Adjusting the share of Sn replaced by Ge to obtain a given band gap in SnO (P4/nmm)

I looked for the share of Sn replaced by Ge at which the band gap of SnO (P4/nmm) reaches 1.187 eV, within 0.040 eV, by calculating it with HSE06 in the unnamed code. I took the geometries from a prior relaxation with r2SCAN+rVV10. Only 25, 50, 75 and 100 % can be used as settings.

The first run, at 25 %, gives 0.612 eV. The value from the first run, taken at an end of the range, was too low. The settings left to try all lie on the same side of it. Of these, 50 % is next, with a result of 1.044 eV. Since the last step did not go far enough, I moved on to 100 % and obtained 1.451 eV. A straight line through the last two runs reaches the target at about 68 %. The nearest available setting is 75 %, which gives 1.183 eV. The value is within the tolerance, so the search was complete after four runs.

The following table gives the complete sequence of runs described above.

```json
[
  {"share replaced (%)": 25, "band gap (eV)": 0.612},
  {"share replaced (%)": 50, "band gap (eV)": 1.044},
  {"share replaced (%)": 100, "band gap (eV)": 1.451},
  {"share replaced (%)": 75, "band gap (eV)": 1.183}
]
```